# Which of the crystals that contain tin has the wanted Debye temperature

One candidate at a time, SevenNet-l3i5 calculations in SevenNet 0.13.0 give the Debye temperature of 13 crystals that contain tin until one reaches 274.8 K, within 20.0 K.

Earlier calculations give the mean nearest-neighbour distance of each candidate:

\begin{tabular}{lrr}
\hline
candidate & structure & mean nearest-neighbour distance (Å) \\
\hline
Zn2GeSnO6 & R3 & 1.9675 \\
SiGeSnN4 & I2\_12\_12\_1 & 1.8170 \\
BaCaSn2O6 & P4/mmm & 2.2199 \\
Sn4TeS7 & R3m & 2.6338 \\
Si2GeSn5 & Cm & 2.6488 \\
LiAlSn2O6 & R3 & 1.9877 \\
GeSnS2 & P4/mmm & 2.8315 \\
TiSnC2 & R-3m & 2.2594 \\
Mn2FeSn & Ama2 & 2.5029 \\
ZrSnS4 & Pc & 2.5902 \\
BaSn2PbO6 & Amm2 & 2.1948 \\
Fe2Sn3Pb & Fmm2 & 2.7851 \\
SiGe2SnO8 & Immm & 1.8615 \\
\hline
\end{tabular}

The choice rests on earlier results for crystals that contain tin. There, the Debye temperature is mostly lower where the mean nearest-neighbour distance is larger.

1. Starting with Sn4TeS7 gives 212.9 K.
2. The last result is below the target, so the search moves to a smaller mean nearest-neighbour distance. Mn2FeSn, with 2.5029 Å, gives 360.9 K.
3. Joining the last two results by a straight line points to a mean nearest-neighbour distance of roughly 2.5791 Å. ZrSnS4 lies nearest with 2.5902 Å and yields 275.4 K.

With this result, the crystal sought is identified.